This section finds the pressure at which the density of Ca2GeO4 (I4/mmm) comes to 4.679 g/cm³, within 0.020 g/cm³, using calculations with PET-MAD-S 1.6 in UPET. Calculations are available only at 0, 5, 10 and 15 GPa.

The first run, at 0 GPa, gives 4.397 g/cm³.
So far the value is too low. It is known that pressure raises the density, and this points to 10 GPa as the next setting. The calculation there gives 4.666 g/cm³.
That is close enough to the target of 4.679 g/cm³, and the search stops here.